The aim is to establish the biaxial strain in the (10-10) plane for which the density of CdS (wurtzite) lies within 0.01 g/cm³ of 4.79 g/cm³. To this end, runs at several settings were made with PBEsol in Quantum ESPRESSO. It should be understood that results can be obtained solely at -2, -1, 0, +1 and +2 %.

The search begins at 0 %, where the value obtained is 4.83 g/cm³. At this stage the result is too high. It is known that stretching a crystal usually lowers its density, and the search therefore moves to +2 %, where the value is 4.75 g/cm³. A straight line through the last two runs reaches the target at about +1.0 %. The nearest available setting is +1 %, which gives 4.79 g/cm³. This result agrees with the target of 4.79 g/cm³ within the tolerance, and the search ends after three runs.

All runs discussed in this entry are summarised in the table below, in chronological order.

\begin{tabular}{lr}
\hline
strain (\%) & density (g/cm³) \\
\hline
0 & 4.83 \\
2 & 4.75 \\
1 & 4.79 \\
\hline
\end{tabular}